For Al4Sb3P (P-43m), a volume per atom of 27.51 Å³ is wanted, within 0.02 Å³. The strain along [111] under uniaxial stress that gives it is found from WC calculations in SIESTA. Available settings: 0, +1, +2 and +3 %. No other settings can be run.

The starting point is 0 %. There, 27.20 Å³ is found. The present value is too low. The side to search is set by a known relation: stretching a crystal usually gives it more volume. Accordingly +1 % is used. It yields 27.35 Å³. By a linear estimate, about +2.1 % is needed. This is rounded to +2 %. There, 27.51 Å³ is obtained. The target of 27.51 Å³ is therefore reached within the tolerance. The search stops here.